**Effect of biaxial strain in its plane on the mean nearest-neighbour distance of PbO (single layer)**

The aim is the biaxial strain in its plane giving PbO (single layer) a mean nearest-neighbour distance of 2.3340 Å, within 0.0009 Å, found by TPSS calculations in VASP 6.6.1. Results are available solely for 0, +0.5, +1 and +1.5 %.

The first run, at 0 %, gives 2.3324 Å.

With the current value too low, the search moves to +0.5 %, because stretching a crystal usually moves its atoms apart. This setting gives 2.3369 Å.

The search finds no suitable setting. Results for 0 % and +0.5 %, which are neighbours, bracket 2.3340 Å without either falling within the tolerance. Interpolating linearly between them gives about +0.18 %, while the closest actual setting is 0 %, at 2.3324 Å.